For AlSb (zinc blende), the mean nearest-neighbour distance should reach 2.666 Å, give or take 0.001 Å. The setting varied is the thickness of a film with (110) faces, and each run uses MACE-MPA-0 in MACE. Runs are available only at the following settings: 4.4, 8.7, 13.1 and 17.5 Å.

A first run at 17.5 Å yields 2.672 Å.

Since the first value, taken at one end of the available settings, was too high, the remaining candidates all lie on a single side. Next comes 8.7 Å, and it gives 2.666 Å.

This result is close enough to the target of 2.666 Å, and the search stops after two runs.